Search for the share of Te replaced by Se that sets the gap between filled and empty levels of MoTe2 (P6_3/mmc)

For MoTe2 (P6_3/mmc), the share of Te replaced by Se is sought at which the gap between filled and empty levels equals 0.535 eV to within 0.007 eV. Each run uses rVV10 in the unnamed plane-wave code. Calculations are available only at 0, 2.78, 6.25 and 25 %.

The first run, at 6.25 %, gives 0.673 eV.

The result is too high. With only one point the direction is unknown, so the next run is at 0 %, giving 0.684 eV.

The last step went in the wrong direction, so the next run is at 25 %, on the other side. It gives 0.537 eV.

This meets the target of 0.535 eV within the tolerance, and no further runs are needed.